Target: formation energy of −0.18 eV/atom (tolerance 0.01 eV/atom). Candidates: 11 crystals of space group P-6m2 that contain rhenium. Method: PBEsol, VASP, one candidate per run. The table lists the mean nearest-neighbour distance of every candidate, taken from earlier calculations.

```
candidate,mean nearest-neighbour distance (Å)
Mn3Pt2Re3,2.55
Re3Mo,2.73
CoRe6Mo,2.68
Os7Re,2.67
PdIrRe6,2.68
Re3N,2.28
Re6WMo,2.72
Co3Pt2Re3,2.58
Re3W,2.73
OsRe7,2.72
V3Pt2Re3,2.64
```

For crystals of space group P-6m2 that contain rhenium, earlier results indicate that the formation energy is mostly higher where the mean nearest-neighbour distance is larger. Candidates are selected accordingly.

First calculated: Os7Re, with a formation energy of −0.05 eV/atom. Too high. Next candidate with a smaller mean nearest-neighbour distance: Mn3Pt2Re3 (2.55 Å), result −0.18 eV/atom. This crystal is the one that was looked for.